How to search crystals of space group Pm that contain arsenic for a target formation energy

Here we search among 13 crystals of space group Pm that contain arsenic for a formation energy of -0.2081 eV/atom. A result within 0.0200 eV/atom counts as a match. We calculate the candidates one after another with LDA in CP2K.

For each candidate, the volume per atom is already known from earlier calculations. The table that follows lists them.

| candidate | volume per atom (Å³) |
|---|---|
| In6As4PN | 24.685 |
| Ga3InSb2As2 | 26.284 |
| Sc2AlGa4InAs8 | 24.192 |
| GaB2AsN4 | 8.629 |
| Ga6As4PN | 19.632 |
| SbAs3Te3Se3 | 25.414 |
| Ga2In2Sb3As | 29.231 |
| Al4AsP3 | 21.152 |
| AlGa2InSb2As2 | 26.338 |
| In4SbAsP2 | 27.696 |
| Al6As4PN | 19.395 |
| BiSbAs2O8 | 14.105 |
| GaInAsP | 23.484 |

When we choose among the candidates, a pattern from earlier results helps. In crystals of space group Pm that contain arsenic, those with a larger volume per atom mostly also have a higher formation energy.

Our first choice is Ga2In2Sb3As, and the calculation gives -0.1403 eV/atom.

Since the value exceeds the target, the next candidate should have a smaller volume per atom. The calculation for In4SbAsP2, whose volume per atom is 27.696 Å³, gives -0.1502 eV/atom.

The last two results define a straight line, and that line meets the target at a volume per atom of about 18.719 Å³. Of the remaining candidates, Al6As4PN, with 19.395 Å³, is the best match. It gives -0.5842 eV/atom.

A straight line through the last two results puts the target at a volume per atom of about 26.589 Å³. Of the candidates left, AlGa2InSb2As2 comes nearest, with 26.338 Å³, and it gives -0.2086 eV/atom.

That is within the tolerance, which means we have found the crystal we wanted.